## Finding the biaxial strain in the (010) plane that gives MgZnO2 (Cm) a chosen minimum direct gap

For MgZnO2 (Cm), we need the biaxial strain in the (010) plane at which its minimum direct gap comes to 1.815 eV within 0.002 eV. We find it with PBEsol runs in Quantum ESPRESSO. Runs can only be done at -1, -0.5, 0, +0.5 and +1 %.

First, at 0 %: 1.789 eV. This lies below the target. A second run at +1 % sets the direction and gives 1.716 eV. The linear estimate from the last two runs is about -0.36 %. At -0.5 %, the nearest setting available, the result is 1.810 eV. The direction was right, so we push on to -1 %, which gives 1.814 eV. Since this falls within the tolerance, no further run is needed.

All runs, in the sequence in which they were carried out, are collected here.

| strain (%) | minimum direct gap (eV) |
|---|---|
| 0 | 1.789 |
| 1 | 1.716 |
| -0.5 | 1.810 |
| -1 | 1.814 |